The question: which of 10 crystals that contain hafnium has a density of 8.434 g/cm³, within 0.300 g/cm³? We calculate the density with PBE in Quantum ESPRESSO 7.5, one candidate at a time. The table below gives the mean atomic mass of each candidate, which is known beforehand.

| candidate | mean atomic mass (u) |
|---|---|
| ZrHfCN (P4/mmm) | 73.9 |
| HfSiGeO6 (P2) | 41.7 |
| HfMoO5 (I4mm) | 50.6 |
| Hf3BC2 (I4/mmm) | 95.1 |
| ZrHf2MoN4 (P4mm) | 75.0 |
| HfTa2V2C5 (Imm2) | 70.2 |
| HfTiS4 (P-4m2) | 59.1 |
| Hf3TiO8 (Amm2) | 59.3 |
| Hf3Ti4N7 (Immm) | 58.9 |
| HfNi2Si2 (I4/mmm) | 70.4 |

The choice is guided by earlier results for crystals that contain hafnium, in which those with a higher mean atomic mass mostly have a higher density.

First up is HfMoO5, with a density of 4.342 g/cm³. Too low, so we move to a higher mean atomic mass and try HfNi2Si2 (70.4 u), which gives 8.559 g/cm³. This is the crystal we were looking for, found after two runs.